The volume per atom of CdS (zinc blende) depends on the share of S replaced by Se. We seek the setting that gives 28.3 Å³, within 0.2 Å³, using calculations with PBEsol in VASP 6.6.1. Calculations are available only at the following settings: 0, 25, 50, 75 and 100 %.

Starting at 0 %, we obtain 24.8 Å³. The first run was placed at one end of the range of settings, and its result came out too low. Only settings on one side are left to try, so the search moves to 25 %, which gives 25.6 Å³. The change was in the right sense but too small. The next run is therefore made further on, at 50 %, and gives 26.5 Å³. We have moved the right way but have not yet gone far enough. A run at 75 % gives 27.3 Å³. Since the last step moved toward the target without reaching it, we continue to 100 %, where the result is 28.2 Å³. This lies within the tolerance of the target, and the search ends here after five runs.